Finding the biaxial strain in the (0001) plane that gives NaBiS2 (R-3m) a chosen band gap

This section describes how I searched for the biaxial strain in the (0001) plane at which the band gap of NaBiS2 (R-3m) equals 1.49 eV within 0.01 eV, with calculations at the PBE+D3(BJ) level in GPAW. Only -1.5, -1, -0.5 and 0 % can be used as settings.

The first run, at 0 %, gives 1.47 eV. The value from the first run, taken at an end of the range, was too low. The settings left to try all lie on the same side of it. Of these, -1 % is next, with a result of 1.52 eV. A linear estimate from the last two points gives about -0.40 %, so I chose the nearest available setting, -0.5 %. This yields 1.49 eV. This falls within the tolerance, which ends the search after three runs.

All runs discussed above are listed in the table that follows, from first to last.

| strain (%) | band gap (eV) |
|---|---|
| 0 | 1.47 |
| -1 | 1.52 |
| -0.5 | 1.49 |